The aim is to find the biaxial strain in the (001) plane at which the maximum zone-centre phonon frequency without LO shift of Al2GeSe (I-42d) reaches 380.9 cm⁻¹, within 0.8 cm⁻¹, using PBEsol calculations in the unnamed plane-wave code. The available settings are 0, +1, +2 and +3 %, and runs at settings in between are not possible.

Starting at 0 %, the calculation gives 385.6 cm⁻¹.
Starting from an end setting gave a result that is too high. The search therefore proceeds in the one direction left open, to +2 %, where the result is 375.1 cm⁻¹.
Using a straight line through the two latest results gives about +0.9 %, and the run at +1 %, the nearest setting, gives 380.4 cm⁻¹.
Being within the tolerance, this result concludes the search.